## SnSiO4 (Cmmm): setting the maximum zone-centre phonon frequency without LO shift by changing the biaxial strain in the (010) plane

This search looks for the biaxial strain in the (010) plane at which the maximum zone-centre phonon frequency without LO shift of SnSiO4 (Cmmm) comes to 836.2 cm⁻¹, within 2.0 cm⁻¹. Each run uses MACE-MPA-0 in MACE. Only the values -1.2, 0, +1.2 and +2.4 % can be sampled in the calculations.

At +1.2 %, the first run gives 801.9 cm⁻¹.
The value is too low. With one run, the direction is not yet known. A second run at -1.2 % gives 836.1 cm⁻¹.
This result lies close enough to the target of 836.2 cm⁻¹. The search stops after two runs.